# Finding the pressure at which Ti6TaVC4 (Cm) reaches a chosen mean nearest-neighbour distance

Here I looked for the pressure that gives Ti6TaVC4 (Cm) a mean nearest-neighbour distance of 2.0708 Å, allowing a deviation of 0.0010 Å. All runs used SevenNet-0 in SevenNet 0.13.0. Keep in mind that we can only run the calculations at 0, 3, 6 and 9 GPa, so the answer has to be one of those settings.

At 0 GPa, the starting point, the result is 2.0885 Å.

The current result is too high, and pressure usually brings the atoms closer together. Putting those two together, the next setting to try was 6 GPa. It gave 2.0712 Å. This is close enough to the target of 2.0708 Å, and the search ends after two runs.